**Finding the share of Ga replaced by Al that gives GaSb (zinc blende) a wanted band gap**

Question: at what share of Ga replaced by Al is the band gap of GaSb (zinc blende) equal to 1.462 eV, within 0.070 eV? Method: SCAN calculations with GPAW 26.7.0. The structures themselves were relaxed with PBE, not with the method used for the values. The choice is limited to 0, 50, 75 and 100 %, the only settings at which runs can be made.

We start at 0 % and get 0.000 eV.

The first result, taken at an end of the range, was too low. That leaves settings on one side only, so we go on with 75 %, which yields 0.520 eV.

The step helped but was too short. Continuing to 100 % gives 1.448 eV.

This is within the tolerance, so the search stops here.